**Target formation energy in crystals of four elements**

The formation energy of 12 crystals of four elements is calculated one by one with PBEsol (unnamed code) until one reaches −1.9501 eV/atom within 0.1000 eV/atom.

Mean atomic mass of each candidate, already known:

| candidate | structure | mean atomic mass (u) |
|---|---|---|
| MgSc2HfO6 | P-3m1 | 38.9 |
| MgZn2Hg2Te5 | I-4m2 | 119.4 |
| InBi2BrO4 | P4/mmm | 84.6 |
| Mg2Zn2SeS3 | P3m1 | 44.3 |
| Mg3Zn2CdO6 | P3m1 | 34.3 |
| Mg3Zn2CdO6 | P31m | 34.3 |
| La2TiNiO6 | Fm-3m | 48.0 |
| Y2TaN3O | Immm | 59.5 |
| ZrTiNbN3 | P3m1 | 45.7 |
| PtPbTeSe | P4/mmm | 152.2 |
| NiCu8Ag6Pt | Pm | 88.1 |
| La4FeRu3Si4 | I-42m | 85.6 |

Guide for the search: in earlier results for crystals of four elements, formation energy mostly rises with mean atomic mass, a higher mean atomic mass going with a higher formation energy. First candidate: La4FeRu3Si4. Formation energy: −0.7494 eV/atom. Too high, so the search moves to a lower mean atomic mass. ZrTiNbN3, with 45.7 u, gives −1.6570 eV/atom. Above target. The next candidate, Mg3Zn2CdO6 (P3m1), has a lower mean atomic mass of 34.3 u and returns −1.9638 eV/atom. This crystal fits. No further candidates checked.